The following runs, performed with PBEsol in SIESTA 5.4.2, seek the pressure that brings the lattice parameter a of Ba2SrO3 (P-3m1) to 3.7591 Å, with a tolerance of 0.0030 Å. Calculations are available only at the following settings: 0, 1, 2, 3 and 4 GPa.

A first calculation at 0 GPa returns 3.8027 Å. So far the result is too high. It is known that pressure usually shortens the lattice parameters. The search therefore moves to 2 GPa, which yields 3.7729 Å. A linear estimate based on the last two results places the target near 2.9 GPa. The closest setting that can be used is 3 GPa, and it yields 3.7592 Å. The deviation from the target is within the tolerance, and the search stops here.